We have 9 crystals of space group C2/m that contain oxygen and want the one with a band gap of 3.1 eV, allowing 0.1 eV. The band gap is calculated with HSE06 in Quantum ESPRESSO for one candidate at a time. For the geometry, we used structures that had already been relaxed with PBEsol.

Before starting, here is the mean atomic mass of every candidate:

| candidate | mean atomic mass (u) |
|---|---|
| NbCuO3 | 40.89 |
| LiNbO3 | 29.57 |
| ZrMo2O8 | 37.37 |
| Y2Si2O7 | 31.45 |
| ZrW2O8 | 53.35 |
| AgNbO3 | 49.75 |
| La2YCu3O6 | 54.45 |
| La2YAu3O6 | 87.80 |
| Sr6Si2SO | 62.99 |

Earlier results for crystals of space group C2/m that contain oxygen show that those with a higher mean atomic mass mostly have a smaller band gap. We use this to guide the choice.

The first candidate is ZrMo2O8, and its band gap comes out as 4.1 eV.

We need a lower result, which points to a higher mean atomic mass. AgNbO3, with 49.75 u, gives 3.1 eV.

We are within the tolerance now, so the search stops here with this crystal after two runs.